## Locating a crystal with a chosen effective hole mass among crystals that contain nitrogen

Using LDA in FLEUR, we went through 12 crystals that contain nitrogen one candidate at a time, looking for one with an effective hole mass of 0.415 mₑ, within 0.020 mₑ. Structural relaxation was carried out separately, with PBEsol, ahead of these calculations.

Each candidate's band gap is already available from earlier calculations, and we list these values here.

\begin{tabular}{lrr}
\hline
candidate & structure & band gap (eV) \\
\hline
Li3N & P6/mmm & 1.1 \\
TaSbN2O & Fmmm & 0.3 \\
Ca3BiN & Pm-3m & 0.3 \\
Ca3PN & Pm-3m & 0.7 \\
Al2GaN3 & I4/mmm & 2.4 \\
ZnSiN2 & P3m1 & 0.8 \\
ScGaN2 & R-3m & 1.3 \\
Sc3In2N5 & I4/mmm & 0.3 \\
Sc2AlInN4 & I-4m2 & 1.3 \\
ScInN2 & Pmmn & 1.7 \\
Zr2SN2 & P-3m1 & 0.5 \\
Ga3AlN4 & Pm & 2.4 \\
\hline
\end{tabular}

Earlier work on crystals that contain nitrogen shows that their band gap and effective hole mass mostly rise together: a larger band gap tends to mean a larger effective hole mass. This informs our choice. For TaSbN2O, the first candidate, we obtain 0.131 mₑ. Being below the target, this calls for a candidate with a larger band gap. ZnSiN2, at 0.8 eV, gives 0.678 mₑ. To bring the result down, we pick a crystal with a smaller band gap, namely Zr2SN2 (0.5 eV), and obtain 0.410 mₑ. That result lies within the tolerance, which makes this crystal the one sought. The search took three runs in total.